This study seeks the biaxial strain in the (001) plane that brings the density of SiGe2Sn3 (Imm2) to 5.303 g/cm³, within 0.010 g/cm³, by means of PBEsol calculations with GPAW 26.7.0. In the present work, only the settings -2, -1, 0, +1 and +2 % were accessible to calculation.

The first run, at 0 %, gives 5.247 g/cm³. The current value is too low. As stretching a crystal usually lowers its density, the appropriate next setting is -1 %, for which the calculation returned 5.303 g/cm³. This value lies within the tolerance, and the search therefore ends after two runs.